Reaching a wanted minimum optical phonon frequency in WMo (Cmmm): a scan of the biaxial strain in the (001) plane

At which biaxial strain in the (001) plane does the minimum optical phonon frequency of WMo (Cmmm) come to 134 cm⁻¹, within 1 cm⁻¹? This is answered with calculations using EAM in LAMMPS 22 Jul 2025. At settings other than -4.5, -3, -1.5 and 0 %, no runs could be done.

The first run, at 0 %, gives 150 cm⁻¹. With the first run at the limit of the range and its value too high, only the settings on the far side were left to try. −3 % came next and gave 140 cm⁻¹.

A linear estimate from the last two runs puts the target at about −4.8 %, so the next run is at −4.5 %, the nearest setting available. It gives 134 cm⁻¹. This is within the tolerance, so the search ended after three runs.

All of these runs are collected in the following table in the order they were carried out.

| strain (%) | min. optical phonon at Γ (cm⁻¹) |
|---|---|
| 0 | 150 |
| −3 | 140 |
| −4.5 | 134 |